**Finding the biaxial strain in the (110) plane that gives TaNbC2 (P4/mmm) a chosen Fermi velocity**

For TaNbC2 (P4/mmm), the Fermi velocity is to be brought to 8.562 ×10⁵ m/s within 0.020 ×10⁵ m/s by choosing the biaxial strain in the (110) plane. Runs use PBEsol in VASP. The choice is restricted to -1, 0, +1 and +2 %.

At -1 %, the first calculation gives 8.724 ×10⁵ m/s. The first run used the setting at one end of the range, and its value was too high. Only settings on one side remain, so 0 % is next. It gives 8.674 ×10⁵ m/s. The last two runs, joined by a straight line, point to about +2.2 %. The run is made at +2 %, the nearest setting, and gives 8.415 ×10⁵ m/s. Drawing a straight line through the last two results puts the target near +0.9 %. At +1 %, the nearest available, the value is 8.552 ×10⁵ m/s. That is within the tolerance, so the search ends here.